## Which of the crystals with the Heusler structure reaches the target shear modulus

Among 12 crystals with the Heusler structure, we look for a shear modulus of 22.3 GPa, within 2.0 GPa, and run PET-OMAD-S in UPET 0.3.1 on one candidate at a time.

Each candidate already has a calculated volume per atom, shown in the table.

| candidate | volume per atom (Å³) |
|---|---|
| TaWMo2 | 15.874 |
| TiZnAg2 | 15.689 |
| HfGaPd2 | 15.928 |
| ScInAg2 | 18.596 |
| LuZrRu2 | 17.205 |
| RuWGe2 | 14.313 |
| YInAg2 | 20.323 |
| HfZnCu2 | 14.115 |
| ScAlPd2 | 15.661 |
| Cs2BrCl | 35.923 |
| TiInCu2 | 14.632 |
| HfInPd2 | 17.206 |

The choice follows a trend in earlier results for crystals with the Heusler structure: a larger volume per atom usually comes with a lower shear modulus.

ScInAg2 comes first and gives 29.8 GPa.

Too high. The next candidate, YInAg2, has a larger volume per atom (20.323 Å³) and yields 25.8 GPa.

Since the value lies above the target, we choose a larger volume per atom and calculate Cs2BrCl (35.923 Å³), which gives 8.8 GPa.

The search rule, applied to the results so far, puts the volume per atom of the wanted crystal between 20.323 Å³ and 35.923 Å³. No remaining candidate has a volume per atom in that window, so the screening stops here. The nearest value comes from YInAg2, with 25.8 GPa.